The question is which strain along [0001] under uniaxial stress gives In2AsP (R3m) a volume per atom of 27.747 Å³, allowing a deviation of 0.020 Å³. I answer it with GPAW, at the PBE level. Calculations can be done at -1, -0.5, 0, +0.5 and +1 % and at no other settings.

I start at 0 % and obtain 27.817 Å³. I next try -1 %, because the current value is too high and stretching a crystal usually gives it more volume. The run gives 27.674 Å³. From the last two runs, a straight line points to about -0.49 %. At -0.5 %, the nearest available setting, the result is 27.750 Å³. This result lies close enough to 27.747 Å³, and the search ends after three runs.